At which strain along [100] under uniaxial stress does the volume per atom of WMoO6 (P4mm) come to 14.576 Å³, within 0.004 Å³? We answer this with MACE-MPA-0 runs in MACE 0.3.16. We can run the calculations only at -0.8, 0, +0.8 and +1.6 %.

We start at +0.8 % and get 14.604 Å³. The current value is too high. Because stretching a crystal usually gives it more volume, the search continues with -0.8 % and gets 14.547 Å³. The linear estimate from the last two runs points to +0.01 %. We run at 0 %, the closest setting we have, and get 14.576 Å³. This meets the target of 14.576 Å³, so no further runs are needed.